This search looks for the biaxial strain in the (001) plane that gives Zn3Hg2Te4Se (Imm2) a density of 6.897 g/cm³, with a tolerance of 0.020 g/cm³. All runs use Stillinger-Weber in LAMMPS. The available settings are limited to -3, -1.5, 0, +1.5 and +3 %.

The run at 0 % comes first and gives 6.737 g/cm³. It is known that stretching a crystal usually lowers its density. The value so far being too low, -3 % was chosen next and gave 6.910 g/cm³. This lies within the tolerance of the target, so the search ends. Interpolating between the runs places exactly 6.897 g/cm³ at about -2.77 %.